At what biaxial strain in the (0001) plane does the minimum direct gap of Ga4In4Se7S (P3m1) come to 1.052 eV, within a tolerance of 0.030 eV? Calculations with rSCAN in GPAW are used to find out. All structures were first relaxed with r2SCAN+D3(BJ), and the properties were then calculated on those geometries. Calculations for this entry are available only at -1.5, -0.75, 0, +0.75 and +1.5 %.

A first calculation at 0 % returns 0.924 eV. The result is below what is sought. To learn which way the setting should change, a second calculation is done at -0.75 %, which gives 1.070 eV. This result lies within the tolerance, and the search ends.